This search looks for the pressure that gives Na2S (antifluorite) a band gap of 2.40 eV. The tolerance is 0.03 eV. Each run uses PBEsol in ABINIT. Settings are fixed in advance. They are 0, 1.5, 3 and 6 GPa, and runs are possible at these only.

The opening run uses 6 GPa. It yields 2.89 eV. No setting lies past the one used first. That first value was too high. The search can therefore move in one direction only. It moves to 3 GPa, which gives 2.66 eV.

The last two runs define a straight line. It meets the target near −0.4 GPa. The run is made at 0 GPa, the nearest setting, and gives 2.39 eV. The result meets the target of 2.40 eV within the tolerance. The search stops after three runs.